**Worked example: finding the thickness of a film with (100) faces at which Sc3In2N5 (C2/m) reaches a chosen mean nearest-neighbour distance**

Let us find the thickness of a film with (100) faces at which Sc3In2N5 (C2/m) reaches a mean nearest-neighbour distance of 2.18 Å, to within 0.01 Å. We try settings one at a time, calculating each with UPET 0.3.1 at the PET-MAD-S 1.6 level. Only the settings 4.6, 9.2, 13.8 and 18.4 Å are open to us, so we work with these.

Our first try is at 9.2 Å, and it comes out at 2.15 Å. Too low so far. To see which way the value moves, we make a second run at 4.6 Å, which gives 2.11 Å. That moved us away from the target. We turn around and run 13.8 Å, which gives 2.18 Å. The result falls within the tolerance, so the search is finished after three runs.